Screening of crystals that contain selenium with respect to volume per atom

Which of 11 crystals that contain selenium has a volume per atom of 25.9 Å³, within 0.4 Å³, was determined by calculating the volume per atom of the candidates one by one with MACE-MPA-0 in MACE. The following table gives the known mean atomic mass for each candidate.

```
candidate     structure  mean atomic mass (u)
Zn3Pb3SeS5         P3m1                  88.1
Ce4Se3O4           Amm2                  78.3
SrCaCu2Se4       P4/mmm                  71.3
Cd2SeS            P-4m2                  84.0
HfTi3Se8           C2/m                  79.5
CdCu2SnSe3S          Cm                  78.4
SrSe          rock salt                  83.3
Y2SeO2            P-3m1                  57.8
MgZnCd2TeSe3         P1                  84.9
In4TeSe2S            Cm                  97.1
BaCaCu2Se4       P4/mmm                  77.5
```

Candidates were selected with the help of earlier results for crystals that contain selenium, which show that a higher mean atomic mass mostly coincides with a larger volume per atom.

1. Initially, Zn3Pb3SeS5 was calculated, and its volume per atom was found to be 27.3 Å³.
2. A crystal with a lower mean atomic mass was required, since the result was too high. For MgZnCd2TeSe3, with 84.9 u, the calculation yielded 29.2 Å³.
3. The result for MgZnCd2TeSe3 moved away from the target, contrary to the rule of thumb, which indicates that the mean atomic mass is not the only factor. The search was nevertheless continued. As the value was too high, BaCaCu2Se4 was taken next because of its lower mean atomic mass of 77.5 u. A value of 25.7 Å³ was obtained.

With this value, the crystal sought was found, and no further candidates were examined.